We want to find the biaxial strain in the (001) plane at which Sc5InN6 (Cmmm) has a band gap of 0.241 eV, to within 0.005 eV, using PBEsol in Quantum ESPRESSO. Only the settings -3, -2, -1 and 0 % are available for runs, so the search is limited to these.

The first run, at 0 %, gives 0.254 eV. Since the extreme setting we began with gave a value that was too high, the search could only proceed in one direction. Running -2 % next gave 0.201 eV. Since the results at -2 % and 0 % bracket the target, we try -1 %, which lies between them, and get 0.242 eV. This lies within the tolerance of the target, so the search ends here, after three runs.